Here the question is which of 12 crystals of space group P-43m reaches a density of states near the Fermi level of 0.55 states/eV per atom, within 0.02 states/eV per atom. We answer it by calculating one candidate after another with PBEsol in GPAW.

Earlier calculations give the volume per atom of each candidate, as the table below lists.

```
candidate  volume per atom (Å³)
W4GeC3                     15.0
KMnCu3S4                   20.4
Sn5C3                      19.9
ZnCu3S4                    17.6
SiGe4Sn3                   26.5
GeSn3Pb4                   36.1
Ge4SnPb3                   30.6
Al3SbAs4                   25.1
GaIn3Bi4                   36.1
Mn4Se3S                    23.5
Ta4GeC3                    16.0
SiGe4Pb3                   28.6
```

The search draws on a trend among crystals of space group P-43m: in earlier results, those with a larger volume per atom mostly show a lower density of states near the Fermi level.

1. We begin with KMnCu3S4 and obtain 0.59 states/eV per atom.
2. To bring the result down, the next candidate is Al3SbAs4, whose volume per atom of 25.1 Å³ is larger. It gives 0.27 states/eV per atom.
3. To raise the result, the next candidate is Mn4Se3S, whose volume per atom of 23.5 Å³ is smaller. It gives 0.55 states/eV per atom.

The search therefore ends with this crystal, after three runs.